Screening crystals that contain gallium by longitudinal speed of sound

Our task is to find, among 10 crystals that contain gallium, a crystal with a longitudinal speed of sound of 7.6 km/s, within 0.1 km/s. Each candidate gets its own MACE-MPA-0 calculation in MACE.

From earlier calculations we already have the mean nearest-neighbour distance of each candidate, and we put them in a table.

\begin{tabular}{lrr}
\hline
candidate & structure & mean nearest-neighbour distance (Å) \\
\hline
Al2Ga3InN6 & P3m1 & 1.95 \\
MgGa2N2 & R-3m & 2.08 \\
Ti2AlGaO6 & R3 & 1.93 \\
Al2Ga2SbP3 & Pm & 2.42 \\
AlGaIn6Te7S & Cm & 2.81 \\
Ga12BiSb4AsP6 & Cm & 2.45 \\
Al2Ga2InAsP4 & Cm & 2.41 \\
Na2LiGa3Se3S3 & P31m & 2.60 \\
Sc3GaO & Pm-3m & 2.37 \\
AlGaInN3 & Cm & 1.96 \\
\hline
\end{tabular}

We lean on a trend from earlier results. In crystals that contain gallium, the ones with a larger mean nearest-neighbour distance mostly show a lower longitudinal speed of sound, and that tells us where to look.

We try Al2Ga3InN6 first and find 7.3 km/s. The result is below the target, so we go for a smaller mean nearest-neighbour distance. With Ti2AlGaO6, at 1.93 Å, we get 7.6 km/s. This crystal meets 7.6 km/s, and we need to look no further.